We had 12 crystals of space group R3m and wanted one with a maximum zone-centre phonon frequency without LO shift of 245.87 cm⁻¹, give or take 30.00 cm⁻¹. Each candidate took its own PBE calculation in VASP, one after the other. From earlier calculations we already had the volume per atom of each candidate, listed below.

| candidate | volume per atom (Å³) |
|---|---|
| AlGaIn2Sb4 | 33.3 |
| ScZnInO4 | 13.1 |
| AlSbPN | 18.8 |
| BaSrZr2O6 | 14.9 |
| MgSiN2 | 11.1 |
| CdHgTeS | 31.4 |
| BaYbPBr | 32.1 |
| SnPbTeSe | 31.6 |
| GaIn3Bi2As2 | 33.1 |
| MgHg4S5 | 26.2 |
| KLaTeS | 34.2 |
| GeTe | 28.2 |

The choice was guided by earlier results for crystals of space group R3m, where those with a larger volume per atom mostly had a lower maximum zone-centre phonon frequency without LO shift. We started with ScZnInO4, which gave 596.13 cm⁻¹. The value was too high. Next came MgHg4S5, a crystal with a larger volume per atom (26.2 Å³), and it gave 337.87 cm⁻¹. We drew a straight line through the last two points, which hit the target at a volume per atom of about 30.9 Å³. The closest remaining candidate was CdHgTeS (31.4 Å³), and it came out at 241.18 cm⁻¹. That result met the target, and we were done after three runs.